## Looking through crystals that contain tungsten for the right longitudinal speed of sound

The aim here is to find, among 11 crystals that contain tungsten, one with a longitudinal speed of sound of 6.36 km/s to within 0.08 km/s. Each candidate gets its own PBEsol calculation in GPAW, one after the other.

Earlier calculations already give the volume per atom of each candidate, listed below.

```json
[
  {"candidate": "Ba2WMoO6 (Fm-3m)", "volume per atom (Å³)": 13.047},
  {"candidate": "W2MoC3 (P-6m2)", "volume per atom (Å³)": 10.237},
  {"candidate": "Cu2PtW (P4/mmm)", "volume per atom (Å³)": 13.620},
  {"candidate": "Al2PtW (P4/mmm)", "volume per atom (Å³)": 14.525},
  {"candidate": "TiWGe (P-62m)", "volume per atom (Å³)": 15.454},
  {"candidate": "W4C3 (Cmmm)", "volume per atom (Å³)": 11.088},
  {"candidate": "TiWSi2Ge2 (P4mm)", "volume per atom (Å³)": 14.427},
  {"candidate": "WS3 (ReO3 type)", "volume per atom (Å³)": 24.968},
  {"candidate": "Ta2PtW (P4/mmm)", "volume per atom (Å³)": 16.455},
  {"candidate": "Ni8WMo (P4/m)", "volume per atom (Å³)": 11.270},
  {"candidate": "TaW2B6 (R-3m)", "volume per atom (Å³)": 8.836}
]
```

In earlier results for crystals that contain tungsten, those with a larger volume per atom have tended to show a lower longitudinal speed of sound, and we use that to choose the next candidate.

Our first calculation, for Ni8WMo, gives 6.02 km/s. Too low. Going to a smaller volume per atom, we tried W2MoC3 (10.237 Å³) and got 7.55 km/s. Drawing a straight line through the two latest results, the target should sit at a volume per atom of roughly 11.040 Å³. Among those left, W4C3 is nearest at 11.088 Å³. Its result is 6.33 km/s. So this is the crystal we were looking for, and the search ends after three runs.